Target: a mean nearest-neighbour distance of 2.113 Å, within 0.030 Å, among 11 crystals of space group Fm-3m. Each candidate is calculated in turn with PBEsol in GPAW.

Each candidate's mean atomic mass is known from the start. The values are as follows.

| candidate | mean atomic mass (u) |
|---|---|
| MnFeNi6 | 57.87 |
| K2NaAlF6 | 24.22 |
| Tl2SnF6 | 71.27 |
| MnFePt6 | 160.16 |
| Sr2ZnWO6 | 52.05 |
| GeAsO3 | 39.11 |
| ScPb2SbS6 | 77.35 |
| MnFePd6 | 93.66 |
| Li8ICl7 | 26.91 |
| NaPF6 | 20.99 |
| K2AgSbBr6 | 78.72 |

The choice was guided by earlier results for crystals of space group Fm-3m: where the mean atomic mass is higher, the mean nearest-neighbour distance is mostly larger as well.

A first calculation, for Tl2SnF6, gives 2.219 Å.

The value lies above the target. A lower mean atomic mass is therefore sought, and MnFeNi6, at 57.87 u, gives 2.480 Å.

For MnFeNi6, the result went the wrong way, contrary to expectation from the mean atomic mass. Other factors evidently play a part. The search is continued. To bring the result down, NaPF6 is calculated next, with a lower mean atomic mass of 20.99 u. It gives 1.714 Å.

From a straight line through the two latest results, a mean atomic mass of about 40.20 u is expected to meet the target. GeAsO3, with 39.11 u, is nearest among the remaining ones. Result: 2.040 Å.

A straight line through the last two points meets the target at a mean atomic mass of about 43.17 u. Sr2ZnWO6 is taken as nearest, at 52.05 u, and gives 2.105 Å.

With this, a crystal matching the target of 2.113 Å is identified. The search ends here.